### Finding the share of Cl replaced by F that gives NaCl (rock salt) a set shear modulus

For NaCl (rock salt), the share of Cl replaced by F that gives a shear modulus of 23 GPa, within 1 GPa, is sought with PBEsol calculations in Quantum ESPRESSO 7.5. The search is limited to runs at 0, 25, 50, 75 and 100 %.

Run one: 100 %, with 32 GPa.

The first run used the extreme setting and gave a value that is too high, so only settings on one side remain. The next is 75 %, which gives 23 GPa.

The result lies within tolerance, and the search is complete after two runs.